This search finds the strain along [0001] under uniaxial stress that gives CoIr (R-3m) a volume per atom of 13.099 Å³, within 0.020 Å³. Each run is a MACE-MPA-0 calculation in MACE 0.3.16. Calculations are available only at -2.4, -1.2, 0, +1.2 and +2.4 %.

Starting at 0 %, the value is 12.989 Å³.

The value so far is too low. Since stretching a crystal usually gives it more volume, the next run uses +2.4 %, which gives 13.206 Å³.

By a linear estimate the target lies at about +1.2 %. The run at +1.2 %, the nearest setting, gives 13.096 Å³.

This is within the tolerance, so the search ends.